The question is at which strain along [11-20] under uniaxial stress the volume per atom of Zr3O (R32) reaches 17.01 Å³, within 0.01 Å³. Calculations with LDA in Quantum ESPRESSO answer it. Calculations are available only at -3, -2, -1 and 0 %, so the answer must be chosen from these settings.

The first run, at -3 %, gives 16.86 Å³. The value so far is too low. Since stretching a crystal usually gives it more volume, the next run uses -1 %, which gives 16.95 Å³. From a linear estimate based on the last two runs, the target should lie near +0.3 %. The run at 0 %, the nearest available setting, gives 17.01 Å³. This agrees with the target of 17.01 Å³ within the tolerance, so the search ends after three runs.